We search among 8 crystals of space group P-62m that contain arsenic for one with a bulk modulus of 69 GPa within 2 GPa, computing one candidate at a time with PBEsol in VASP.

Before the search starts, we list the formation energy of each candidate from earlier calculations.

```
candidate	formation energy (eV/atom)
Al6Sb5As	-0.03
Mg4AsBr3Cl2	-1.35
Ca3Ag3As2P	-0.81
CaAgAs	-0.81
SrAs	-1.08
Mg4AsBr5	-1.26
Mg4AsCl5	-1.46
Ca3Ag3AsP2	-0.81
```

The choice follows a trend seen in earlier results for crystals of space group P-62m that contain arsenic. Those with a higher formation energy mostly also have a higher bulk modulus.

For Mg4AsBr5, the first candidate, we obtain a bulk modulus of 29 GPa. This is too low, so we take a crystal with a higher formation energy next: Al6Sb5As, whose formation energy is -0.03 eV/atom. It gives 69 GPa. With its value inside the tolerance around the target of 69 GPa, this crystal completes the search after two runs.